A target electronic permittivity among crystals of the CsCl type

The aim of this search is to find which of 10 crystals of the CsCl type has an electronic permittivity of 4.473, within 0.060. The electronic permittivity is calculated with PBEsol in VASP for one candidate at a time.

The following table collects the minimum direct gap of every candidate, taken from earlier calculations.

| candidate | minimum direct gap (eV) |
|---|---|
| NaBr | 3.54 |
| KI | 3.68 |
| LiI | 2.16 |
| LiBr | 3.73 |
| RbBr | 4.18 |
| TlI | 1.76 |
| CsI | 3.90 |
| KCl | 5.17 |
| CsCl | 5.22 |
| NaI | 2.65 |

The choice was guided by a trend seen in earlier results for crystals of the CsCl type, namely that a larger minimum direct gap mostly comes with a lower electronic permittivity.

The first calculation is made for KCl and gives 2.686.

This is too low, so a crystal with a smaller minimum direct gap is tried next: LiBr, whose minimum direct gap is 3.73 eV. It gives 3.766.

The last two results define a straight line that reaches the target at a minimum direct gap of about 2.79 eV. Of the candidates not yet calculated, NaI (2.65 eV) is closest, and its result is 3.843.

The value falls short of the target, and the search therefore moves to a smaller minimum direct gap. For LiI, with a minimum direct gap of 2.16 eV, the result is 4.490.

The result agrees with the target of 4.473 within the tolerance, and the search among the crystals ends here.